Calculations with PET-MAD-S 1.6+D3(BJ) in UPET are used to find, among 11 crystals of space group R3m that contain sulfur, one with a maximum zone-centre phonon frequency without LO shift of 199 cm⁻¹ within 7 cm⁻¹. Each calculation treats a single candidate.

The following table lists the candidates together with their volume per atom, taken from earlier calculations.

| candidate | volume per atom (Å³) |
|---|---|
| GaAgTeS | 25.93 |
| Al4TeSe2S | 25.44 |
| MoTeS | 20.72 |
| ZnHgSeS | 23.88 |
| Ga4TeSe2S | 24.91 |
| Hg7Se3S4 | 27.21 |
| Cd3Hg2Se2S3 | 26.61 |
| In4TeSe2S | 29.87 |
| Bi2TeSeS | 29.44 |
| SiPbCS | 21.72 |
| Ga2SeS | 22.83 |

Among crystals of space group R3m that contain sulfur, a larger volume per atom has mostly gone with a lower maximum zone-centre phonon frequency without LO shift in earlier results, and the choice is made accordingly.

The first candidate is Cd3Hg2Se2S3, whose maximum zone-centre phonon frequency without LO shift comes out as 288 cm⁻¹.

Since the value is too high, the search moves to a larger volume per atom and takes Hg7Se3S4 (27.21 Å³), which yields 273 cm⁻¹.

Being above the target, the result points to a crystal with a larger volume per atom. For Bi2TeSeS, with 29.44 Å³, the calculation gives 201 cm⁻¹.

This is the crystal that was looked for, and the search stops here.